# Finding the biaxial strain in the (001) plane that gives Si2GeO6 (C222) a chosen mean nearest-neighbour distance

In this part I wanted to find out at which biaxial strain in the (001) plane the mean nearest-neighbour distance of Si2GeO6 (C222) reaches 1.617 Å, within 0.001 Å. To answer this I ran calculations with rigid-ion Morse in LAMMPS. The settings available to me were -1.6, -0.8, 0, +0.8 and +1.6 %, and no others.

The first calculation was at 0 %, and the result was 1.615 Å.

Because stretching a crystal usually moves its atoms apart, and my value was too low, I tried +0.8 % next and obtained 1.617 Å. Because this result is within the tolerance of the target, I did not need any further runs.